Looking through crystals that contain boron for the target band gap

Goal: find which of 10 crystals that contain boron has a band gap of 0.571 eV, within 0.100 eV. We calculate the band gap one candidate at a time with PBE+D3 in CP2K. The mean nearest-neighbour distances of the candidates come from earlier calculations and are listed below.

```
candidate    structure  mean nearest-neighbour distance (Å)
In4B4Sb5As3       Pmm2                               2.3994
AlBP2              R3m                               2.0797
AlBN2              R3m                               1.6469
AlBSbP            Pmm2                               2.1895
AlB3N4             R3m                               1.5799
AlBAs2             R3m                               2.1935
SrLiB3S6            Cc                               1.9711
Al2GaBAs4           Cm                               2.3088
In2BAsP2         I-4m2                               2.3527
AlBAs2            P3m1                               2.2167
```

For crystals that contain boron, earlier results link a larger mean nearest-neighbour distance to a smaller band gap in most cases. That guides which candidate comes next.

AlBSbP goes first, with a band gap of 0.000 eV. We need a higher value and turn to AlBP2, with a smaller mean nearest-neighbour distance of 2.0797 Å. It returns 0.587 eV. The result meets the target of 0.571 eV, so this crystal is the answer.